### The maximum zone-centre phonon frequency without LO shift of CdSe (wurtzite) as a function of pressure, and where it meets the target

The aim here is a maximum zone-centre phonon frequency without LO shift of 206.36 cm⁻¹ for CdSe (wurtzite), accurate to 1.00 cm⁻¹, and the setting to vary is the pressure. All runs use PBEsol in VASP. The calculations are limited to a fixed set of settings, namely 0, 1, 2 and 4 GPa, and no values in between are available.

At 0 GPa, the starting point, the result is 184.80 cm⁻¹. The first run used a setting at one end of the available range, and its value came out too low. Only settings on one side remain, so the next run uses 1 GPa. It gives 190.61 cm⁻¹. A straight line through the last two runs reaches the target at about 3.7 GPa. The nearest available setting is 4 GPa, and it gives 206.49 cm⁻¹. That lies within the tolerance of the target, so the search ends here.